Problem: which of 11 crystals of space group P4mm has a density of 11.234 g/cm³, within 0.300 g/cm³? The density is calculated with MACE-MPA-0 in MACE, one candidate at a time.

The following table lists the mean atomic mass of the candidates, which is known beforehand.

```
candidate	mean atomic mass (u)
W2Si3Ge	87.4
FeIrBi2O6	76.2
TaNbRu3W	126.8
Mn3Zn2Cr3C2	47.6
LiNbO3	29.6
MnFeCoPt	91.2
Ca2LaPC	52.4
Fe3CoNiPt	80.0
Zn2CdSnO4	53.2
ZrTaNbRu3	111.4
BaTiO3	46.6
```

Among crystals of space group P4mm, a higher mean atomic mass has mostly gone with a higher density in earlier results. The search uses this as a guide.

The first candidate is LiNbO3. Its density comes out at 3.657 g/cm³. To raise the result, W2Si3Ge is taken next, with a higher mean atomic mass of 87.4 u. It gives 10.447 g/cm³. A straight line through the last two results puts the target at a mean atomic mass of about 94.1 u. Of the remaining candidates, MnFeCoPt comes nearest (91.2 u). It gives 11.434 g/cm³. The result is within the tolerance, so this is the crystal that was looked for.